Which of 13 crystals that contain cadmium has a minimum direct gap of 4.290 eV, within 0.100 eV? The minimum direct gap is calculated with G0W0@HSE06 in VASP, one candidate at a time. A separate method, r2SCAN, was used to relax the structures first.

Each candidate comes with a known mean atomic mass:

<table>
<tr><th>candidate</th><th>mean atomic mass (u)</th></tr>
<tr><td>Zn3CdTe2Se2 (P3m1)</td><td>90.21</td></tr>
<tr><td>MgCd2O3 (P3m1)</td><td>49.52</td></tr>
<tr><td>ZnCd3Te4 (P3m1)</td><td>114.13</td></tr>
<tr><td>CdS (P6_3mc)</td><td>72.23</td></tr>
<tr><td>CdS (zinc blende)</td><td>72.23</td></tr>
<tr><td>CdTiO3 (R3c)</td><td>41.65</td></tr>
<tr><td>CdCN2 (R-3m)</td><td>38.11</td></tr>
<tr><td>Zn2CdSeS2 (P3m1)</td><td>64.38</td></tr>
<tr><td>In2CdGeP4 (I-42m)</td><td>67.32</td></tr>
<tr><td>AlCdAsSe (R3m)</td><td>73.32</td></tr>
<tr><td>ZnCd3S4 (P3m1)</td><td>66.36</td></tr>
<tr><td>CdAg2SnS4 (Ama2)</td><td>71.89</td></tr>
<tr><td>ZnCd3Se4 (P3m1)</td><td>89.81</td></tr>
</table>

In earlier results for crystals that contain cadmium, those with a higher mean atomic mass mostly had a smaller minimum direct gap. This rule shapes which candidate comes next. The first calculation is for In2CdGeP4. It yields 1.708 eV. That is too low, so the next candidate should have a lower mean atomic mass. The choice is CdCN2, whose mean atomic mass is 38.11 u. It gives 4.258 eV. The result for CdCN2 is 4.258 eV, which meets the target of 4.290 eV. The search needed two runs.